Target volume per atom for CdS (zinc blende): a search over the isotropic strain

At which isotropic strain does the volume per atom of CdS (zinc blende) come to 23.2 Å³, within 0.1 Å³? I answered this with calculations using r2SCAN in the unnamed plane-wave code. Only -3, -2.5, -2, -1.5, -1, -0.5 and 0 % can be used as settings.

Starting at 0 %, I obtain 25.4 Å³. I found the value to be too high. As a stretched lattice has more volume per atom, the next setting to try was -0.5 %, and it gave 25.0 Å³. The last step went in the right direction but not far enough, so I continued to -1 %. It gives 24.6 Å³. The change was in the right direction but too small. Going further, to -2 %, gives 23.9 Å³. Drawing a straight line through the two most recent results puts the target at roughly -3.00 %. The nearest setting I can use is -3 %. It gives 23.2 Å³. This falls within the tolerance, which ends the search after five runs.